At which biaxial strain in the (0001) plane does the volume per atom of WSe2 (P6_3/mmc) come to 19.0 Å³, within 0.1 Å³? This is determined here by calculations with PBE+D3(BJ), carried out in VASP 6.6.1. Only the settings -3, -2, -1 and 0 % were available for the runs.

A first calculation at 0 % returns 19.9 Å³. At this point the result is too high. It is known that stretching a crystal usually gives it more volume. This points the search toward -1 %, where the value is 19.6 Å³.

A straight line through the last two runs reaches the target at about -3.0 %. The nearest available setting is -3 %, which gives 18.9 Å³. The result lies within the tolerance, and the search is complete after three runs.